### A search among single layers that contain selenium for a given electron affinity

It is asked which of 9 single layers that contain selenium has an electron affinity of 3.93 eV, within 0.05 eV. The electron affinity is calculated with rVV10 in VASP 6.6.1 for one candidate at a time. From earlier calculations, the mean nearest-neighbour distance is known for each of the candidates. The table below gives these values.

| candidate | mean nearest-neighbour distance (Å) |
|---|---|
| HfSe2 | 2.707 |
| SbSe2 | 2.560 |
| WMoSe4 | 2.574 |
| AsSe2 | 2.427 |
| MoSe2 | 2.573 |
| Hf4SeS7 | 2.575 |
| Hf2SeS3 | 2.586 |
| Zr2SeS3 | 2.605 |
| PtSe2 | 2.563 |

Among single layers that contain selenium, earlier results indicate that the electron affinity is mostly larger where the mean nearest-neighbour distance is larger. The candidates are selected with this in mind.

The calculation is first performed for SbSe2, yielding an electron affinity of 4.23 eV.

This result is too high, so a crystal with a smaller mean nearest-neighbour distance is taken next: AsSe2, with a mean nearest-neighbour distance of 2.427 Å. It gives 3.90 eV.

With this, the crystal that was sought has been found.